The aim is to find, among 10 crystals that contain bismuth, a crystal with a formation energy of -0.194 eV/atom, to within 0.010 eV/atom. Each candidate is calculated in turn with PBE+D3(BJ) in GPAW 26.7.0. The table shows the mean atomic mass, which is known for all candidates.

| candidate | mean atomic mass (u) |
|---|---|
| BiTe (P6_3/mmc) | 168.29 |
| CuBiSCl2 (Cmcm) | 75.10 |
| BiSe2 (C2/m) | 122.31 |
| Bi2Te (P4/nmm) | 181.85 |
| BiSbTe3 (Pmc2_1) | 142.71 |
| Bi3Sb4AsTe6Se6 (Pm) | 121.42 |
| Bi4Te5Se (Pm) | 155.29 |
| BiAsPI (P3m1) | 110.44 |
| BiSbTe2Se (Pm) | 132.98 |
| Bi2Sb2Te4SeS (Cm) | 128.29 |

I rely on a trend from earlier results for crystals that contain bismuth: those whose mean atomic mass is higher mostly have a formation energy that is higher.

Starting with BiSe2, I obtain -0.310 eV/atom. The result is below the target. Next is BiSbTe2Se, whose mean atomic mass is higher at 132.98 u. It gives -0.212 eV/atom. That is too low, so I turn to a crystal with a higher mean atomic mass: BiSbTe3, at 142.71 u. It gives -0.123 eV/atom. Outcome: no match. By my results and the rule guiding the search, the wanted mean atomic mass lies between 132.98 u and 142.71 u. None of the candidates I have not yet tried falls inside those bounds. The closest was BiSbTe2Se, at -0.212 eV/atom.